Which of 10 crystals of space group P6/mmm that contain niobium has a mean nearest-neighbour distance of 2.6378 Å, within 0.0300 Å? The mean nearest-neighbour distance is calculated with PBEsol in Quantum ESPRESSO 7.5, one candidate at a time.

The table below gives the mean atomic mass of each candidate, known in advance.

| candidate | mean atomic mass (u) |
|---|---|
| BaNbIr6Si4 | 124.66 |
| NbFe6Ge6 | 66.44 |
| NbB2 | 38.18 |
| NbP2 | 51.62 |
| NbC2 | 38.98 |
| Nb | 92.91 |
| NbCo6Si6 | 47.31 |
| NbAu2 | 162.28 |
| NbFe6Pb6 | 128.55 |
| NbGa2 | 77.45 |

Earlier results for crystals of space group P6/mmm that contain niobium show that those with a higher mean atomic mass mostly have a larger mean nearest-neighbour distance. This guides the choice of the next candidate.

NbP2 is calculated first. The result is 2.5247 Å. Too low. The search moves to a higher mean atomic mass and takes NbFe6Ge6 (66.44 u). Its result is 2.4748 Å. This is against the rule of thumb: NbFe6Ge6 lies further from the target. Other factors besides the mean atomic mass matter. The search continues. Since the value is too low, Nb is chosen next for its higher mean atomic mass, 92.91 u. It gives 2.6484 Å. This is the crystal the search was aiming for.